NbRuB (P-62m): finding the strain along [11-20] under uniaxial stress that gives a chosen uniaxial stress

At what strain along [11-20] under uniaxial stress does the uniaxial stress of NbRuB (P-62m) reach -10.6 GPa, within 1.0 GPa? Calculations with PBE in VASP 6.6.1 answer this question. Only the settings -3, -1.5, +1.5 and +3 % can be computed.

At +1.5 %, the calculation yields 4.8 GPa. At this stage the value is too high. Because more stretching needs more tensile stress, the search moves to -1.5 %. The result is -5.1 GPa.

A linear estimate from the last two runs puts the target near -3.2 %. We run at -3 %, the closest available setting, and obtain -10.6 GPa. This meets the target of -10.6 GPa within the tolerance. The search stops after three runs.